For ScFe2 (P6_3/mmc), runs with PBEsol in VASP search for the biaxial strain in the (0001) plane that brings the density to 6.347 g/cm³, within 0.010 g/cm³. Runs are possible only at -1, 0, +1 and +2 %.

With 0 % as the starting point, the value is 6.520 g/cm³.

So far the result is too high. Because stretching a crystal usually lowers its density, the search turns to +1 %. The run there gives 6.434 g/cm³.

Drawing a straight line through the last two points puts the target near +2.0 %, so +2 % comes next and gives 6.352 g/cm³.

The target of 6.347 g/cm³ is met within the tolerance, and the search is complete after three runs.